Our target is a band gap of 1.114 eV, within 0.100 eV, among 13 crystals that contain aluminium. Candidates are calculated one at a time with LDA in GPAW 26.7.0. All structures were taken from an earlier relaxation with r2SCAN. Below, the candidates are listed together with their known mean atomic mass.

\begin{tabular}{lrr}
\hline
candidate & structure & mean atomic mass (u) \\
\hline
AlIn3Sb3P & P3m1 & 96.0 \\
Al2Ga3InAs6 & P3m1 & 69.0 \\
AlCuAg2 & Cm & 76.6 \\
YAlP2 & P3m1 & 44.5 \\
LaAl2BiO6 & I-42m & 49.8 \\
LaZrAl8 & C2/m & 44.6 \\
Zr3Al3C5 & P6\_3/mmc & 37.7 \\
ZnAlInTe2S2 & C2 & 75.2 \\
TiAlPt2 & P4/mmm & 116.3 \\
ScAl2Ga2InN6 & Cm & 36.4 \\
Al4SbAs3 & Amm2 & 56.8 \\
GaAlP2 & Pmn2\_1 & 39.7 \\
AlGa2InO6 & R3 & 37.7 \\
\hline
\end{tabular}

For crystals that contain aluminium, earlier results indicate that the band gap is mostly smaller where the mean atomic mass is higher. We rely on this when choosing candidates.

For LaZrAl8, the first candidate, we obtain 0.000 eV.

Since the value is too low, the next candidate should have a lower mean atomic mass. We chose ScAl2Ga2InN6, with 36.4 u, and found 2.039 eV.

From a linear estimate based on the last two results, the target corresponds to a mean atomic mass near 40.1 u. The closest remaining candidate is GaAlP2 (39.7 u), which yields 1.468 eV.

To bring the result down, we pick a crystal with a higher mean atomic mass, namely YAlP2 (44.5 u), and obtain 1.226 eV.

None of the candidates left untried has a mean atomic mass between 44.5 u and 44.6 u, which is where the results and the search rule place the crystal we want. We therefore close the search without a match. Of all the crystals computed, YAlP2 came nearest, at 1.226 eV.